At which pressure does the lattice parameter a of Pd (fcc) come to 3.872 Å, within 0.002 Å? To answer this, PET-MAD-S 1.6 calculations are run in UPET at several settings. Calculations are possible at 0, 2.5, 5 and 7.5 GPa. Settings in between these values are not covered.

A first run is made at 7.5 GPa. It gives 3.856 Å. The current result is too low. Since pressure usually shortens the lattice parameters, the next setting is chosen on the side that corrects this, which is 5 GPa. It gives 3.871 Å. The search is complete after two runs, because this value is within the tolerance.